What we set out to find was the biaxial strain in the (001) plane that brought the volume per atom of Ga3AsP2 (Cc) to 21.791 Å³ within 0.050 Å³, using PBE calculations in GPAW. Only the settings -3, -2, -1 and 0 % are admissible for the calculations.

We opened with a run at -2 %. It returned 21.473 Å³. Since stretching a crystal usually gives it more volume, and our value was too low, we went to 0 % next. It came out at 22.146 Å³. A straight line through the last two runs reached the target at about -1.1 %. The nearest setting available was -1 %, and it gave 21.807 Å³. That met the target. At -1 % we had 21.807 Å³, close enough to 21.791 Å³, after three runs.